## A search for surface energy among films with (11-20) faces

Here we search 15 films with (11-20) faces for a surface energy of 0.30 J/m², to within 0.03 J/m². Each candidate is calculated in turn with PET-MAD-S 1.6+D3(BJ), using UPET 0.3.1.

The table below shows each candidate's mean nearest-neighbour distance, as found in earlier calculations.

\begin{tabular}{lrrr}
\hline
candidate & crystal structure & film & mean nearest-neighbour distance (Å) \\
\hline
AlGaInAs3(11-20) & P3m1 & 4.2 Å & 2.434 \\
K5Br2Cl3(11-20) & R-3m & 6.8 Å & 3.116 \\
GaAlP2(11-20) & P3m1 & 3.8 Å & 2.286 \\
CdHg4Te5(11-20) & R3m & 9.2 Å & 2.773 \\
ZnS(11-20) & wurtzite & 9.5 Å & 2.279 \\
Al2InBP4(11-20) & P3m1 & 3.8 Å & 2.165 \\
Cd3TeSeS(11-20) & P3m1 & 4.4 Å & 2.552 \\
GaIn3N4(11-20) & R3m & 3.4 Å & 1.960 \\
AlInAs2(11-20) & R3m & 6.3 Å & 2.478 \\
ZnGaPS(11-20) & R3m & 3.8 Å & 2.269 \\
AlInP2(11-20) & R3m & 8.1 Å & 2.379 \\
Sc2SeC(11-20) & P3m1 & 5.7 Å & 2.191 \\
Zn4CdSe5(11-20) & R3m & 8.1 Å & 2.417 \\
Zn2TeS(11-20) & R3m & 4.1 Å & 2.339 \\
Cd2PCl(11-20) & P3m1 & 4.3 Å & 2.461 \\
\hline
\end{tabular}

Previous results for films with (11-20) faces point to a simple pattern. Where the mean nearest-neighbour distance is larger, the surface energy is mostly lower, and the search follows that.

The first candidate is AlInP2(11-20), with a surface energy of 0.94 J/m². Above target. Next is CdHg4Te5(11-20), chosen for its larger mean nearest-neighbour distance (2.773 Å), and it gives 0.31 J/m². That is a match, which ends the search after two runs.